Using revPBE+D3 calculations in VASP 6.6.1, one crystal at a time, we look among 10 crystals of two elements for a density of 15.38 g/cm³, within 0.40 g/cm³. The table below gives the mean atomic mass of each candidate, which is known in advance.

```
candidate	structure	mean atomic mass (u)
PdBi2	C2/m	174.8
Cu2O	Pn-3m	47.7
InAs	wurtzite	94.9
WO3	P4/nmm	58.0
NbB2	P6/mmm	38.2
TaN	NiAs type	97.5
PtS2	CdI2 type	86.4
SnO2	rutile	50.2
PbSe	rock salt	143.1
Au2Pb	cubic Laves	200.4
```

For crystals of two elements, earlier results indicate that mean atomic mass and density mostly rise together: those with a higher mean atomic mass tend to have a higher density. We let this steer the search. The search opens with NbB2, whose density is 7.04 g/cm³. The value lies below the target, so the next candidate should have a higher mean atomic mass. We take PdBi2, with 174.8 u, and obtain 11.69 g/cm³. We are below the target and therefore move to a higher mean atomic mass. For Au2Pb, at 200.4 u, we find 15.04 g/cm³. We have therefore found the crystal we were looking for, after three runs in total.